This experiment determines, with PET-OMAD-S in UPET 0.3.1, the biaxial strain in the (0001) plane at which In2AsP (R3m) has a volume per atom within 0.1 Å³ of 26.4 Å³. The available settings are limited to -2.4, -1.2, 0, +1.2 and +2.4 %, and each run uses one of these.

An initial run at 0 % returns 26.8 Å³.
At this stage the result is too high, and stretching a crystal usually gives it more volume. Setting -1.2 % is therefore run next. It gives 26.4 Å³.
That lies within the tolerance, and no further runs are needed.